For BaSrTi2O6 (P4mm), the biaxial strain in the (001) plane is varied until the density equals 5.72 g/cm³ within 0.01 g/cm³. Each run is a PBEsol calculation in VASP. The set of permitted settings is -1.5, 0, +1.5 and +3 %. Runs outside this set are not possible.

A first calculation at 0 % returns 5.66 g/cm³. Stretching a crystal usually lowers its density. With the value too low, this points to -1.5 % as the next setting. Result: 5.72 g/cm³. 5.72 g/cm³ at -1.5 % is within tolerance. The search is complete.